# Selecting from crystals that contain cadmium by their Young's modulus

Among 14 crystals that contain cadmium, which one reaches a Young's modulus of 58 GPa within 2 GPa? The Young's modulus is calculated for a single candidate at a time, using LDA in CP2K 2026.2.

The following table summarises what earlier calculations tell us about the volume per atom of each candidate.

| candidate | structure | volume per atom (Å³) |
|---|---|---|
| CdGeAs2 | I-42d | 24.33 |
| CdSnSb2 | I-42d | 33.20 |
| Ga2CdS4 | spinel | 19.53 |
| Zn2CdTe3 | P3m1 | 29.33 |
| Zn2CdSe3 | P3m1 | 23.62 |
| ZnCdSe2 | P3m1 | 24.57 |
| TiCd2SnO6 | R3 | 12.06 |
| CdPbI4 | P3m1 | 36.52 |
| Cd2TeSe | P3m1 | 30.50 |
| AlInCdO4 | R3m | 12.00 |
| Cd2TeSe | Pmn2_1 | 30.40 |
| Cd3PbS4 | Pm-3m | 20.71 |
| CdSnF4 | R-3m | 14.11 |
| Zn2CdS3 | P3m1 | 20.47 |

Among crystals that contain cadmium, a larger volume per atom has mostly gone together with a lower Young's modulus in earlier results. This helps us decide which candidate to try.

Starting with Ga2CdS4, we get 77 GPa.

The value is too high. CdGeAs2 has a larger volume per atom, namely 24.33 Å³, so it comes next, giving 81 GPa.

CdGeAs2 takes us further from the target, which the rule of thumb does not predict. The volume per atom alone does not decide the outcome, so the search goes on. To bring the result down, we choose Cd2TeSe (P3m1), whose volume per atom is larger at 30.50 Å³. The calculation gives 41 GPa.

A linear estimate from the last two results places the target near a volume per atom of 27.88 Å³. The closest remaining candidate is Zn2CdTe3, at 29.33 Å³, which gives 56 GPa.

Its value matches the target of 58 GPa within the tolerance, so this is the crystal the search was meant to find.